### Dependence of the minimum direct gap of MgF2 (rutile) on biaxial strain in the (001) plane

This section locates, by r2SCAN calculations in Quantum ESPRESSO, the biaxial strain in the (001) plane for which the minimum direct gap of MgF2 (rutile) equals 7.933 eV within 0.010 eV. Structural relaxation had been carried out with PBE before the present calculations. Calculations are available only at -2, -1, 0, +1 and +2 %.

The first run, at 0 %, gives 7.795 eV. With the value too low and only one point available, the direction is unclear. A second run at +1 % gives 7.722 eV.

From the last two runs, a linear estimate puts the target at about -1.9 %. The closest available setting is -2 %, which gives 7.936 eV. The result meets the target of 7.933 eV within the tolerance, ending the search after three runs.